Which of the crystals that contain oxygen has the electronic permittivity we want?

Which of these 14 crystals that contain oxygen has an electronic permittivity of 2.86, within 0.10? We calculate the electronic permittivity for one candidate at a time, using LDA in VASP 6.6.1.

Each candidate's band gap is known from earlier calculations, as shown in this table:

| candidate | structure | band gap (eV) |
|---|---|---|
| HfSiO4 | I4_1md | 3.2 |
| HfTiO4 | I-4m2 | 2.2 |
| Li2O | antifluorite | 4.9 |
| Sr2TiSnO6 | I4/m | 3.2 |
| SiO2 | P3_221 | 5.8 |
| SiO2 | P3_121 | 5.8 |
| TaSbO5 | Pm | 1.5 |
| ZrTi3O8 | P2/m | 2.0 |
| Sr2HfTiO6 | I4/m | 2.8 |
| Ca2ZrSnO6 | P4/mmm | 3.7 |
| AlInO3 | R32 | 2.7 |
| CaZrO3 | P3m1 | 3.6 |
| SnO2 | P3_121 | 1.4 |
| AlGa2InO6 | R3 | 2.9 |

Here is a helpful pattern from earlier results: among crystals that contain oxygen, the electronic permittivity mostly falls as the band gap rises. So we let the band gap guide our choice.

We begin with SiO2 (P3_121), and the result is 2.53. The value is below the target. We move to a smaller band gap and pick Li2O, with 4.9 eV, which gives 2.92. This crystal meets the target of 2.86, so no more candidates need to be checked. In total the search took two runs.